Our aim was to identify, among 13 crystals of three elements, a crystal with a maximum atomic spin moment of 1.134 μB to within 0.100 μB. Each candidate's maximum atomic spin moment was calculated in turn with r2SCAN+rVV10 in VASP. All calculations start from structures that had previously been relaxed with PBE. The density of states near the Fermi level of each candidate is known from earlier calculations and is listed in the table below.

```
candidate	structure	DOS within 0.2 eV of the Fermi level (states/eV per atom)
HfCoSi	half-Heusler	0.9
Co6WMo	P-6m2	0.6
MnPdSb	half-Heusler	0.3
YFe2B2	I4/mmm	0.5
MnFePt2	I-4m2	0.5
VRuSi	P-62m	0.8
CoCu2Ag	P4/mmm	0.4
AlCoPt	P3m1	0.8
MnBiO3	R3m	0.1
MnZnNi2	Pmmm	0.4
TaVSe4	Cmmm	0.5
Mn2CoSn	F-43m	0.3
MnZnO2	I4_1/amd	0.0
```

Within crystals of three elements, earlier results show the density of states near the Fermi level and the maximum atomic spin moment moving in opposite directions for the most part, with a higher density of states near the Fermi level mostly meaning a smaller maximum atomic spin moment, and this informed the order of the search.

A first calculation, for TaVSe4, yielded a maximum atomic spin moment of 1.944 μB. With the value above the target, we moved to VRuSi, whose density of states near the Fermi level of 0.8 states/eV per atom is higher, and found 1.095 μB. That matches the target of 1.134 μB, and the search was complete.